The aim is to find the biaxial strain in the (001) plane at which LuNbSi2O8 (I-4m2) attains a mean nearest-neighbour distance of 1.7094 Å, to within 0.0020 Å. Calculations with PBEsol in VASP provide the answer. We restrict the runs to -3, -1.5, 0, +1.5 and +3 %, and no intermediate settings are computed.

At 0 %, the first calculation yields 1.7138 Å. The value so far is too high. Since stretching a crystal usually moves its atoms apart, the search moves to −1.5 %, which gives 1.7036 Å. The search ends without a match. Settings −1.5 % and 0 % bracket the target of 1.7094 Å, yet both miss it by more than the tolerance. The nearer result belongs to 0 %, at 1.7138 Å, and a straight line through the two results crosses the target at about −0.6 %.